Here is how I searched 13 crystals of space group P3m1 for a minimum optical phonon frequency of 42.64 cm⁻¹, within 3.00 cm⁻¹. The runs used PBE in VASP, one candidate at a time.

These are the volumes per atom from earlier calculations, one per candidate.

```
candidate    volume per atom (Å³)
ScInAsN                      20.9
In2BSb2As                    28.0
Mg2Cd2TeSe3                  30.1
Li3LaBiP                     21.1
InBSbAs                      23.7
LaYS3                        25.2
YAlO3                        12.6
LiAgCl2                      24.3
NiRhRu2                      13.3
Zn3HgTe4                     31.3
ZnInNiSb                     19.8
TiHgN2                       14.7
SiGe3                        22.9
```

Earlier results help here. For crystals of space group P3m1, those with a larger volume per atom mostly show a lower minimum optical phonon frequency. So the volume per atom guides the search. First up was ZnInNiSb. The result was 109.05 cm⁻¹. That is too high, so I picked a crystal with a larger volume per atom: Zn3HgTe4, at 31.3 Å³. It gave 21.35 cm⁻¹. A linear estimate from the last two results points to a volume per atom near 28.5 Å³. The closest remaining candidate is In2BSb2As (28.0 Å³). The result was 30.79 cm⁻¹. Drawing a straight line through the last two points gives a volume per atom of roughly 23.9 Å³. InBSbAs, at 23.7 Å³, is the nearest one left. It gave 44.10 cm⁻¹. That matches 42.64 cm⁻¹ within the tolerance. This is the one. It took four runs.